### Searching crystals of space group P-4m2 for a given elastic constant C44

Here the aim is to find, among 9 crystals of space group P-4m2, one with an elastic constant C44 of 71 GPa, within 2 GPa. The calculations use PBE in Quantum ESPRESSO 7.5 and cover one candidate at a time.

The following table collects known values. It lists the volume per atom of each candidate, as found in earlier calculations.

<table>
<tr><th>candidate</th><th>volume per atom (Å³)</th></tr>
<tr><td>Al2BiAs</td><td>27.99</td></tr>
<tr><td>AlBAs2</td><td>18.55</td></tr>
<tr><td>InBN2</td><td>10.19</td></tr>
<tr><td>Ga2PN</td><td>15.97</td></tr>
<tr><td>InAlSb2</td><td>33.03</td></tr>
<tr><td>Ga2AsP</td><td>22.28</td></tr>
<tr><td>Cd2TeSe</td><td>33.04</td></tr>
<tr><td>InBP2</td><td>18.10</td></tr>
<tr><td>RbMgScN2</td><td>20.50</td></tr>
</table>

The choice is guided by earlier results. For crystals of space group P-4m2, those with a larger volume per atom mostly show a lower elastic constant C44.

The search begins with InBN2, which gives 112 GPa.

The value is too high. So the search moves to a larger volume per atom. The next candidate is AlBAs2 (18.55 Å³), which gives 72 GPa.

That matches the target. No further crystal needs to be checked.